Which of these 12 films with (001) faces that contain oxygen has an electron affinity of 5.1 eV, within 0.1 eV? We'll check them one by one, using HSE06@PBE in GPAW. We didn't relax the structures in this step. They'd been relaxed with PBEsol before.

The table below shows the band gap for each candidate. We have these from earlier calculations.

```
candidate         crystal structure                    film  band gap (eV)
Ta3In3Se4O8(001)                  –  8 Å, Se at the surface          1.167
Al2Si2O7(001)                  C2/c                   8.8 Å          6.579
ZrSO(001)                     P2_13                  11.4 Å          3.207
Na2SO4(001)                    Fddd                   6.2 Å          6.470
ZnSiO3(001)                    C2/m                  11.0 Å          4.796
Zr3Si3S4O8(001)                   –   8 Å, S at the surface          2.419
TaNO(001)                      C2/m                  12.8 Å          2.911
SrO(001)                  rock salt                  12.8 Å          3.837
CsSbO2(001)                    C2/c                   7.1 Å          3.568
Zr3Hf3Se4O8(001)                  –  8 Å, Se at the surface          2.638
ZrSiO4(001)                       –   8 Å, O at the surface          6.236
BiPO4(001)                     Cmcm                  14.4 Å          5.328
```

In films with (001) faces that contain oxygen, earlier results link the two the other way round. A larger band gap mostly means a smaller electron affinity. We let that steer the choice.

Let's begin with TaNO(001). We get 3.9 eV. The value is too low, so we move to a smaller band gap. We take Ta3In3Se4O8(001) (1.167 eV) and get 5.1 eV. That is close enough to 5.1 eV. We are done after two runs.